To find which of 8 crystals that contain fluorine reached an elastic constant C33 of 181 GPa, within 3 GPa, candidates were calculated singly with optB88-vdW in SIESTA 5.4.2. The volume per atom of the candidates had been calculated before, and the values appear in the table below.

```json
[
  {"candidate": "AlF3 (R-3c)", "volume per atom (Å³)": 10.50},
  {"candidate": "SrPbF4 (R-3m)", "volume per atom (Å³)": 16.76},
  {"candidate": "CdPbPF (P4/nmm)", "volume per atom (Å³)": 20.76},
  {"candidate": "GaF3 (R-3c)", "volume per atom (Å³)": 11.31},
  {"candidate": "Sr2NF (R-3m)", "volume per atom (Å³)": 18.90},
  {"candidate": "CaCdPF (P4/nmm)", "volume per atom (Å³)": 18.60},
  {"candidate": "BaSrF4 (R-3m)", "volume per atom (Å³)": 17.87},
  {"candidate": "InF3 (R-3c)", "volume per atom (Å³)": 13.86}
]
```

Among crystals that contain fluorine, a larger volume per atom had mostly gone together with a lower elastic constant C33 in earlier results. The search made use of this. The search began with SrPbF4, which gave 116 GPa. Too low, and the search moved to a smaller volume per atom, choosing AlF3 (10.50 Å³), which gave 183 GPa. This crystal met the target, and the search ended there.